# Searching among crystals that contain germanium for a given minimum direct gap

The task is to find which of 14 crystals that contain germanium has a minimum direct gap of 1.39 eV, within 0.10 eV. The minimum direct gap is calculated for one candidate at a time, with PBEsol in PySCF. The geometries were taken from an earlier relaxation with PBE, a method different from the one used here.

The mean atomic mass is already known for every candidate and is listed below:

```
candidate    structure  mean atomic mass (u)
Cs2GeCl6         Fm-3m                  61.2
Ti3GeO8           Cmmm                  28.7
SiGe          wurtzite                  50.4
Ge2PbTe3         P-3m1                 122.5
GeSn2Te2Se        P3m1                 107.4
Si5GeC6           P3m1                  23.8
Si3Ge3N8           P-6                  29.6
ZrTiGe2O6         P4mm                  38.0
Ti3Pt3SiGe2       P3m1                 100.2
Si3Ge            P-4m2                  39.2
GeO2            P3_221                  34.9
SiGe              P3m1                  50.4
TiGeO3            P4mm                  33.7
GePb3Te4        P4/mmm                 150.6
```

Since earlier results for crystals that contain germanium show that a higher mean atomic mass mostly comes with a smaller minimum direct gap, we choose the next candidate with this in mind.

The first candidate is ZrTiGe2O6, whose minimum direct gap comes out at 2.78 eV.

That is too high, so the next candidate should have a higher mean atomic mass: GeSn2Te2Se, with 107.4 u, which gives 0.37 eV.

As this falls short, the next choice is Cs2GeCl6, whose mean atomic mass of 61.2 u is lower, and its result is 2.13 eV.

The result is too high, so we pick Ti3Pt3SiGe2, which has a higher mean atomic mass of 100.2 u. Its calculation gives 1.35 eV.

This crystal satisfies the target of 1.39 eV, which ends the search.